Finding the biaxial strain in the (010) plane that gives Si3Ge (Pmn2_1) the wanted density

I want to find the biaxial strain in the (010) plane at which Si3Ge (Pmn2_1) has a density of 3.023 g/cm³, to within 0.010 g/cm³. The runs use Tersoff in LAMMPS. The setup allows runs at -1.5, 0, +1.5 and +3 %, with no settings in between or beyond these.

The run at 0 % comes out at 3.155 g/cm³.

So far the result is too high. It is known that stretching a crystal usually lowers its density. That points to +3 % as the next setting, and it gives 3.027 g/cm³. That is close enough to the target of 3.023 g/cm³, and the search stops after two runs.